The target is a density of 11.3 g/cm³, within 0.3 g/cm³, among 12 crystals of the WC type. Calculations with PBEsol in GPAW 26.7.0 were done for one candidate at a time.

Below is a table of the candidates with their mean atomic mass, which is already known.

| candidate | mean atomic mass (u) |
|---|---|
| ScN | 29.5 |
| PbAs | 141.1 |
| NiPt | 126.9 |
| HfCu | 121.0 |
| MgCo | 41.6 |
| ZrS | 61.6 |
| VN | 32.5 |
| FeCo | 57.4 |
| NbS | 62.5 |
| ZnPb | 136.3 |
| VAl | 39.0 |
| HfTe | 153.0 |

The choice of candidates was guided by earlier results for crystals of the WC type, in which a higher mean atomic mass is mostly accompanied by a higher density.

For the first candidate, PbAs, the density is 9.6 g/cm³.

As this is too low, a crystal with a higher mean atomic mass was needed, and HfTe, at 153.0 u, gives 11.2 g/cm³.

As this falls within the tolerance, this crystal is the one sought, and no further crystals were examined.